In this section, the biaxial strain in the (010) plane was sought at which the strain normal to the plane of Pb2TeSe (Pm) reached 2.2 % to within 0.2 %. The runs were made with r2SCAN in VASP. Calculations could be performed at -3, -1.5, +1.5 and +3 %, and at these settings alone.

A first run was made at -1.5 %. It gave 1.0 %.

The current result was too low. As a crystal that is stretched in a plane usually gets thinner across it, the setting was moved to -3 %, where the value came out at 2.1 %.

Since the value was within the tolerance, the search concluded, having required two runs in all.